Which of the crystals of space group Pmmm has the desired formation energy?

Which of 13 crystals of space group Pmmm has a formation energy of -2.777 eV/atom, within 0.070 eV/atom? To find out, the formation energy is calculated for one candidate at a time with LDA in SIESTA.

The table below lists, for each candidate, the mean nearest-neighbour distance obtained in earlier calculations.

| candidate | mean nearest-neighbour distance (Å) |
|---|---|
| Ti2NbVSe8 | 2.47 |
| Co3PdSi8 | 2.30 |
| NaLi3H4 | 2.01 |
| Ti3NbSi4 | 2.57 |
| TaWO4 | 1.98 |
| Cd2Ge2TeS3 | 2.70 |
| CaLiAlP2 | 2.52 |
| Hf2TiRuN4 | 2.16 |
| TiAl3Ru2 | 2.54 |
| AlIn3AsP3 | 2.63 |
| FeCoPtRh | 2.57 |
| Ti2NbVS8 | 2.33 |
| TaAlCoRu | 2.57 |

Since earlier results for crystals of space group Pmmm show that a larger mean nearest-neighbour distance mostly goes with a higher formation energy, the mean nearest-neighbour distance of each candidate serves as a guide in choosing which one to try.

We start with Ti3NbSi4, for which the calculation gives -0.580 eV/atom.

Since the value lies above the target, we turn to a crystal with a smaller mean nearest-neighbour distance, namely TaWO4 with 1.98 Å, and obtain -2.760 eV/atom.

This crystal is therefore the one the search was looking for.